The band gap of Bi2SeO2 (I4/mmm) as we varied the biaxial strain in the (001) plane

What we set out to find was the biaxial strain in the (001) plane that brought the band gap of Bi2SeO2 (I4/mmm) to 1.428 eV within 0.020 eV, using HSE06@PBE calculations in GPAW. Before any of this, the crystal structures had been relaxed with PBEsol. Only the settings -1.6, -0.8, 0, +0.8 and +1.6 % are admissible for the calculations.

The first run, at 0 %, gave 1.199 eV. Since the result was too low and one run said nothing about the direction, the next run went at +0.8 %. It came out at 1.086 eV.

From the last two runs, a linear estimate gave about -1.62 %. We could not run exactly there, so we took -1.6 % and got 1.423 eV. So we had hit the target within the tolerance and stopped.